Tuning the in-plane stress of BN (P-6m2) by biaxial strain in the (0001) plane

This section finds, by rev-vdW-DF2 calculations in Quantum ESPRESSO, the biaxial strain in the (0001) plane at which the in-plane stress of BN (P-6m2) comes within 2.0 GPa of −17.6 GPa. Calculations are available only at -1.6, -0.8, +0.8 and +1.6 %.

An initial calculation at −0.8 % gives −9.0 GPa. It is known that more stretching needs more tensile stress. As the value so far is too high, the search continued with −1.6 %. The result was −18.7 GPa. This satisfies the tolerance for the target value −17.6 GPa, and the search ends after two runs. The setting for exactly −17.6 GPa, interpolated from the runs, is about −1.509 %.